### Finding the biaxial strain in the (001) plane that gives GeSn5 (F222) a target density

At which biaxial strain in the (001) plane does the density of GeSn5 (F222) reach 7.41 g/cm³, within 0.01 g/cm³? You answer this with PET-OMAD-S calculations in UPET. For this task, you pick your runs from -3, -2, -1 and 0 % and from nothing else.

A first calculation at 0 % gives 7.26 g/cm³. The current value is too low. From physics we know that stretching a crystal usually lowers its density, so -1 % is the sensible next choice. It yields 7.33 g/cm³. The last two runs, joined by a straight line, suggest about -2.1 %. The closest available choice is -2 %, and it yields 7.39 g/cm³. The result approaches the target without reaching it, so -3 % comes next and gives 7.46 g/cm³. The target of 7.41 g/cm³ lies between the results for -3 % and -2 %, which are neighbours among the available settings. Neither result falls within the tolerance, so the search ends without a match. The closest is -2 % with 7.39 g/cm³, and linear interpolation puts the target at about -2.3 %.